Search over biaxial strain in the (0001) plane for InAgO2 (R-3m). Goal: density = 6.48 g/cm³ within 0.03 g/cm³. Runs: CHGNet 0.3.0, the chgnet package. Runs are available only at 0, +1.5, +3 and +4.5 %.

First run at +1.5 % gives 6.68 g/cm³. Because stretching a crystal usually lowers its density, a value that is too high calls for a step toward +3 %. Run at +3 %: 6.56 g/cm³. A line through the last two results gives about +4.0 %. Nearest setting is +4.5 %, result 6.42 g/cm³. The two neighbouring settings +3 % and +4.5 % bracket the target of 6.48 g/cm³, yet both results are outside the tolerance, so the search stops here. Nearest result: 6.42 g/cm³, for +4.5 %. Linear estimate of where the target would be reached: +3.9 %.